Using VASP 6.6.1 at the r2SCAN level, we search for the pressure that brings the lattice parameter c of GeTe (R3m) to 10.9154 Å within 0.0200 Å. We considered exclusively the values 0, 0.5, 1 and 2 GPa.

Starting from 0 GPa, the result is 11.0348 Å. Physical reasoning sets the next step: pressure usually shortens the lattice parameters. As the value is too high, the search continues at 0.5 GPa and obtains 10.9071 Å. This lies within the tolerance of the target, so the search ends after two runs. An interpolation between the runs places the exact value of 10.9154 Å near 0.468 GPa.